## Search for the biaxial strain in the (100) plane that gives Al3Ga2As3P2 (Imm2) the wanted density

At which biaxial strain in the (100) plane does the density of Al3Ga2As3P2 (Imm2) reach 3.821 g/cm³, within 0.010 g/cm³? This was determined with GFN1-xTB calculations in tblite. Runs are restricted to -3, -2, -1 and 0 %.

The first run, at -2 %, gives 3.896 g/cm³. So far the result is too high, and stretching a crystal usually lowers its density. The search therefore moves to 0 %, where the value is 3.798 g/cm³.

Since the results at -2 % and 0 % bracket the target, -1 % is tried next. It gives 3.848 g/cm³. No available setting meets the target. Between the neighbouring settings -1 % and 0 % the results bracket 3.821 g/cm³, but both lie outside the tolerance. Linear interpolation gives about -0.5 % for the target, and the closest result is that of 0 %, at 3.798 g/cm³.